The task is to identify which of 12 films with (001) faces has a net spin moment per atom of 1.20 μB, within 0.07 μB. The net spin moment per atom is calculated for one candidate at a time with r2SCAN in VASP. Structural relaxation was carried out in advance with PBE, not with the method used for the values reported here. For each candidate, the density of states near the Fermi level is already known from previous calculations and is listed below.

\begin{tabular}{lrrr}
\hline
candidate & crystal structure & film & DOS within 0.2 eV of the Fermi level (states/eV per atom) \\
\hline
Cs2Mo(001) & Pnma & 6.3 Å & 0.78 \\
Mn2As(001) & P4/nmm & 19.0 Å & 0.59 \\
Fe4B3(001) & C2/c & 11.2 Å & 0.47 \\
Co5Ru(001) & P2/m & 18.6 Å & 0.79 \\
CrP(001) & Pnma & 8.9 Å & 0.54 \\
V4GaS8(001) & F-43m & 14.6 Å & 0.23 \\
Sr2CrO4(001) & I4/mmm & 19.1 Å & 0.46 \\
Mn3CoB4(001) & – & 8 Å, Co at the surface & 0.48 \\
SrMnPbO4(001) & – & 12 Å, Pb at the surface & 0.09 \\
VO2(001) & P4\_2/mnm & 5.7 Å & 0.39 \\
MnP(001) & Pnma & 11.7 Å & 0.60 \\
Co3Ir2(001) & Immm & 19.4 Å & 1.11 \\
\hline
\end{tabular}

Among films with (001) faces, a higher density of states near the Fermi level has in earlier results mostly gone with a larger net spin moment per atom. The choice of candidates is guided accordingly.

The first candidate is Mn3CoB4(001), whose net spin moment per atom comes out as 1.02 μB. The result lies below the target, so CrP(001) is taken next because of its higher density of states near the Fermi level of 0.54 states/eV per atom. It gives 0.98 μB. The value for CrP(001) departs from the target in the direction opposite to that expected. Factors other than the density of states near the Fermi level are therefore involved. The search is continued. With the result too low, a candidate with a higher density of states near the Fermi level is selected, namely MnP(001) at 0.60 states/eV per atom. It yields 1.13 μB. This crystal matches the target of 1.20 μB within the tolerance. The search ends after three runs.